A search among crystals that contain molybdenum for a wanted value of formation energy

Among 10 crystals that contain molybdenum, I looked for one with a formation energy of -0.89 eV/atom (within 0.03 eV/atom), calculating candidates one by one with PBEsol in GPAW. Earlier calculations provide the mean nearest-neighbour distance for every candidate, as shown in the following table.

| candidate | structure | mean nearest-neighbour distance (Å) |
|---|---|---|
| TiTaW2Mo4 | P4/mmm | 2.7241 |
| Fe2NiMo2Si4 | P3m1 | 2.3348 |
| WMoS6 | P4/mmm | 2.3153 |
| TiCo8Mo3 | P-4m2 | 2.4334 |
| CaMoS4 | I4_1/a | 2.3111 |
| ZrHfMo4N6 | P-3m1 | 2.1813 |
| Zr3MoC4 | C2/m | 2.2475 |
| W2Mo2Si5Ge3 | Pm | 2.6010 |
| TaWMo2As6 | Cm | 2.5257 |
| TiMo3 | Pm-3n | 2.5675 |

For crystals that contain molybdenum, previous results indicate that the mean nearest-neighbour distance and the formation energy tend to rise together: where the mean nearest-neighbour distance is larger, the formation energy is mostly higher as well. This informs the order of candidates.

For the first candidate, TiCo8Mo3, the formation energy comes out as -0.08 eV/atom. The value is too high. Moving to a smaller mean nearest-neighbour distance, the next candidate was Zr3MoC4, with 2.2475 Å, and it gave -0.72 eV/atom. A linear estimate from the last two points places the target near a mean nearest-neighbour distance of 2.1981 Å. The closest remaining candidate is ZrHfMo4N6, at 2.1813 Å, which yielded -0.88 eV/atom. This crystal is therefore the one that was sought.